**Finding the pressure that gives Li8PtO6 (R-3) a chosen minimum optical phonon frequency**

We want to know at which pressure the minimum optical phonon frequency of Li8PtO6 (R-3) reaches 227 cm⁻¹, within 2 cm⁻¹. We answer this with PBEsol calculations in VASP. Runs are available at 0, 2.5, 5 and 10 GPa and at no other settings.

The first run, at 0 GPa, gives 190 cm⁻¹. With the starting setting at the edge of what is available and its result below the target, the search can only proceed in one direction. It moves to 2.5 GPa, where the calculation returns 201 cm⁻¹. At 10 GPa, the available setting closest to the linear estimate of 8.4 GPa from the last two runs, the result is 228 cm⁻¹. This is within the tolerance, so the search is complete.